Determination of the biaxial strain in the (001) plane giving a set maximum zone-centre phonon frequency without LO shift for TaNbP2 (Imm2)

We seek the biaxial strain in the (001) plane that brings the maximum zone-centre phonon frequency without LO shift of TaNbP2 (Imm2) to 320.27 cm⁻¹, within 0.90 cm⁻¹, using SevenNet-l3i5 calculations in SevenNet. Restriction: the setting is limited to -1.6, -0.8, 0, +0.8 and +1.6 %.

At -1.6 %, the first run gives 332.17 cm⁻¹. Since the first run already sat at an end of the range and came out too high, every remaining candidate lies on one side of it. Next: 0 %. Result: 326.50 cm⁻¹.

Estimate (straight line, last two runs): +1.76 %. Available setting closest to it: +1.6 %, with 318.29 cm⁻¹. Between 0 % and +1.6 % the result crosses the target. Run at +0.8 %: 322.80 cm⁻¹. The available settings do not reach 320.27 cm⁻¹ within the tolerance. The bracketing neighbours are +0.8 % and +1.6 %, and the closer of the two is +1.6 %, with 318.29 cm⁻¹. Joining the two results by a straight line, the target corresponds to about +1.25 %.